Using r2SCAN+D3(BJ) in VASP 6.6.1, we calculate the Young's modulus of 10 crystals of space group Pa-3 one by one until a value of 83.99 GPa, within 7.00 GPa, is found.

The following table lists the volume per atom of the candidates, taken from earlier calculations.

```
candidate  volume per atom (Å³)
RuS2                       14.7
TiS2                       17.7
TiTe2                      27.1
HfTe2                      29.3
RuSe2                      17.5
TiSe2                      20.6
AlSb                       26.6
PtS2                       16.6
AlP                        18.6
AlAs                       20.8
```

Earlier results for crystals of space group Pa-3 link a larger volume per atom to a lower Young's modulus in most cases, and the candidates are chosen accordingly.

AlP is calculated first and gives a Young's modulus of 145.74 GPa. Being above the target, the result calls for a larger volume per atom. The next candidate, AlAs at 20.8 Å³, gives 125.61 GPa. The linear estimate from the last two results places the target near a volume per atom of 25.3 Å³. The closest remaining candidate is AlSb, at 26.6 Å³, which yields 92.38 GPa. A straight line through the two most recent results meets the target at a volume per atom near 28.1 Å³. The nearest remaining candidate, TiTe2 with 27.1 Å³, gives 87.89 GPa. This crystal meets the target, and no further candidates are examined.